Target: an exciton binding energy of 4.116 eV, within 0.080 eV, among 9 crystals that contain oxygen. Each candidate is calculated in turn with G0W0+BSE in VASP. Relaxation of the structures was done earlier, with HSE06+D3, a different method.

Values of refractive index at 589 nm with excitons from earlier calculations are given for each candidate in the table below.

```
candidate,"refractive index at 589 nm, with excitons"
RuC3Br2O3 (C2/m),1.83
H4CN2O (Pnma),1.61
FeC5O5 (C2/c),1.71
SO2 (Aea2),1.52
SeCO (R3m),1.62
CO2 (Pbcn),1.41
CO2 (rutile),1.43
H4CN2O (P-42_1m),1.60
TeCO (R3m),1.73
```

The choice was guided by earlier results for crystals that contain oxygen: where the refractive index at 589 nm with excitons is higher, the exciton binding energy is mostly smaller. For FeC5O5, taken first, the exciton binding energy is 2.952 eV. Below target, so the next candidate has a lower refractive index at 589 nm with excitons: SO2 at 1.52, giving 4.114 eV. This crystal is the one sought, and the search ends.